For Pd (fcc), the share of Pd replaced by Re is to be found at which the density of states near the Fermi level equals 1.3 states/eV per atom within 0.1 states/eV per atom. To this end, a series of calculations is performed in the unnamed code with HSE06. Runs were possible at 0, 3.7, 6.25 and 12.5 % only, and the discussion below is confined to these settings.

At 6.25 %, the initial calculation yields a value of 0.9 states/eV per atom.

As the value falls short of the target and the direction of change is not yet known, a second run is carried out at 3.7 %. It gives 1.1 states/eV per atom.

Linear estimation from the two latest runs suggests a setting of about 1.2 %. The nearest available choice, 0 %, is calculated next and yields 1.4 states/eV per atom.

The result agrees with the target of 1.3 states/eV per atom to within the tolerance, so no further runs are required.